### Candidates for a target formation energy among crystals of four elements

This section searches 12 crystals of four elements for one with a formation energy of -0.31 eV/atom to within 0.03 eV/atom, calculating the formation energy of each candidate in turn with PBEsol in GPAW.

Known mean atomic mass of the candidates:

```
candidate             mean atomic mass (u)
GePbTeSe (R3m)                      121.60
Al2In4Sb3As3 (C2)                    91.94
Li4Fe4BiAs3 (P4mm)                   57.07
Al2Cu2Au3Pd2 (P3m1)                 109.42
Sn2Pb2SeS3 (Cm)                     103.37
ZnSnSbP (I2_12_12_1)                 84.21
ScAlIn2N4 (P2/m)                     44.70
Mg3HgSe2S2 (P3m1)                    61.95
ZnCu2GeTe4 (Ama2)                    96.94
Sr2HfTiO6 (Amm2)                     49.76
Nb3Pd4WSi4 (Pm)                      83.38
CuSnPF (P4/mmm)                      58.06
```

Earlier results for crystals of four elements show that those with a higher mean atomic mass mostly have a higher formation energy. This guides the choice of candidates. Sr2HfTiO6 is taken first. Result: -3.29 eV/atom. Below target, so the next choice is Al2Cu2Au3Pd2, with a higher mean atomic mass of 109.42 u. It yields -0.37 eV/atom. The value is below the target. The next candidate, GePbTeSe, has a higher mean atomic mass (121.60 u) and gives -0.29 eV/atom. This is within the tolerance of the target, so this crystal is the one sought.